The aim is to find, among 12 crystals that contain fluorine, one with a density of 4.836 g/cm³ within 0.100 g/cm³. Candidates are calculated one at a time with WC in GPAW.

The mean atomic mass is already known for each candidate and is listed below.

```
candidate	mean atomic mass (u)
SiF3 (Fm-3m)	21.27
RbHgF3 (cubic perovskite)	68.61
CaF2 (fluorite)	26.02
BaTiF6 (R-3m)	37.40
Cd2HgF6 (P-3m1)	59.93
Sc3C2F (P-3m1)	29.65
ZrNiF6 (Fm-3m)	32.99
LiFeF4 (Cmmm)	23.13
Cs2NaYF6 (Fm-3m)	49.17
BaGeF6 (R-3m)	40.49
CsAgF3 (I4/mcm)	59.55
NiF2 (rutile)	32.23
```

Previous calculations on crystals that contain fluorine show a tendency for the density to be higher when the mean atomic mass is higher, and this informs the selection.

1. For the first candidate, CaF2, the density is found to be 3.270 g/cm³.
2. As the value is below the target, BaGeF6 is tried next, having a higher mean atomic mass (40.49 u). It yields 4.902 g/cm³.

This crystal fulfils the requirement. No further candidates are examined.